Crystals that contain tantalum selected by their formation energy

Among 12 crystals that contain tantalum, we search for one whose formation energy equals -1.851 eV/atom to within 0.080 eV/atom. Each candidate is calculated in turn with r2SCAN in VASP 6.6.1.

The known mean atomic mass of each candidate is shown below.

```
candidate     structure  mean atomic mass (u)
Ta2AlC         P6_3/mmc                100.22
TaNbBi2O10           Pm                 60.84
Ta4AlC3        P6_3/mmc                 98.35
TaCu5            P6_322                 83.11
TaPt4Ge           P-6m2                172.32
TaNb             P4/nmm                136.93
K2TaSbO6         P4/mmm                 47.69
Zr2Hf2TaNbN6       Amm2                 74.78
TaNbC             P-3m1                 95.29
Ta6SiGe            Pm-3                148.30
TaNbSb2              Cm                129.34
LuYZrTa            Pmm2                134.01
```

Among crystals that contain tantalum, a higher mean atomic mass has mostly gone together with a higher formation energy in earlier results, and the search makes use of this.

We begin with Ta6SiGe, for which the calculation gives -0.237 eV/atom. Being above the target, this result leads us to Zr2Hf2TaNbN6, which has a lower mean atomic mass of 74.78 u. The calculation returns -1.703 eV/atom. Drawing a straight line through the two most recent results, the target corresponds to a mean atomic mass of roughly 67.36 u. Of the candidates left, TaNbBi2O10 (60.84 u) is nearest, and its result is -1.820 eV/atom. Since this result falls within the tolerance, this is the crystal that was sought, found after three runs.